Find the strain along [0001] under uniaxial stress that brings the density of LuF3 (P-3m1) to 7.184 g/cm³ within 0.010 g/cm³. Calculations use PBE in VASP 6.6.1. The runs are restricted to -3.6, -2.4, -1.2 and 0 %, and no other settings are available.

Run 1 at -1.2 %: 7.043 g/cm³.

The value so far is too low. Since stretching a crystal usually lowers its density, the next setting to try is -3.6 %, which gives 7.183 g/cm³. This falls within the tolerance, which ends the search.